**Screening crystals that contain yttrium by effective hole mass**

Using r2SCAN+rVV10 in the unnamed plane-wave code, we calculate the effective hole mass of 10 crystals that contain yttrium one at a time until one comes to 0.8 mₑ, within 0.1 mₑ. The table below gives the band gap for each candidate, as obtained in earlier calculations.

```
candidate          structure  band gap (eV)
YAl2N3                 P-3m1            0.9
YSc2N3                 P-3m1            0.3
Y2TlCuS4                Cmcm            1.0
YGaP2                   P3m1            1.1
YScInN3                 I4mm            1.0
YAlO3       cubic perovskite            3.4
LuYNi2Sb2              P-4m2            0.3
Y4NiPt3Sb4             P-43m            0.4
YBi3Se2O4               Amm2            1.9
Y2Ge2Te5               P-3m1            1.0
```

Within crystals that contain yttrium, earlier results show the band gaps and effective hole masses mostly rising together, with a larger band gap usually meaning a larger effective hole mass. This is what guides our choice. Starting with LuYNi2Sb2, we get 0.2 mₑ. To bring the result up, we choose YBi3Se2O4, whose band gap is larger at 1.9 eV. The calculation gives 0.5 mₑ. The result is below the target, so we pick a crystal with a larger band gap. YAlO3, at 3.4 eV, gives 0.7 mₑ. This crystal meets the target of 0.8 mₑ within the tolerance, which ends the search after three runs.